We want to find the biaxial strain in the (100) plane at which AlGaIn2As4 (Pm) has a mean nearest-neighbour distance of 2.507 Å, allowing a tolerance of 0.003 Å. The calculations use PBE in VASP. We were able to run the calculations at -3, -1.5, 0, +1.5 and +3 %, and at no other settings.

We begin at 0 %, which yields 2.536 Å. Because stretching a crystal usually moves its atoms apart, a result that is too high tells us which side of the range to try next. We therefore choose -3 % and obtain 2.509 Å. This is within the tolerance of the target, so the search ends here.